Screening crystals that contain sulfur by density

Which of 8 crystals that contain sulfur has a density of 2.29 g/cm³, within 0.04 g/cm³? Candidates are calculated one by one with GAM in VASP. Mean atomic mass, already available, per candidate:

```
candidate          mean atomic mass (u)
Mg4Se3S (P-43m)                   45.77
BeCuS2 (P-4m2)                    34.17
Mg6Se5S (C2/m)                    47.73
Be3CuS4 (P-43m)                   27.35
InS (I4/mmm)                      73.44
BeS (zinc blende)                 20.54
Ca2Mg4TeS5 (C2/m)                 38.77
Ga2SiS (I-42d)                    49.90
```

Guide for the selection: in earlier results for crystals that contain sulfur, mean atomic masses and densities mostly rise together. Starting with Mg6Se5S, the density comes out as 3.79 g/cm³. Result too high. Next candidate BeS, mean atomic mass 20.54 u, lower than before. Result 2.29 g/cm³. That matches the target of 2.29 g/cm³, so this crystal is the answer. Search closed after two runs.